We look for the biaxial strain in the (001) plane that brings the volume per atom of Zn2InAgSe4 (Pm) to 23.805 Å³, with a tolerance of 0.040 Å³. Each run uses LDA in VASP. For this task, you pick your runs from -3.6, -2.4, -1.2 and 0 % and from nothing else.

The first run, at 0 %, gives 24.040 Å³. So far the result is too high. We know that stretching a crystal usually gives it more volume. This tells us which side to search, and the next run uses -1.2 %, which gives 23.779 Å³. The value is within the tolerance, and the search ends after two runs. An interpolation between the runs puts exactly 23.805 Å³ at about -1.08 %.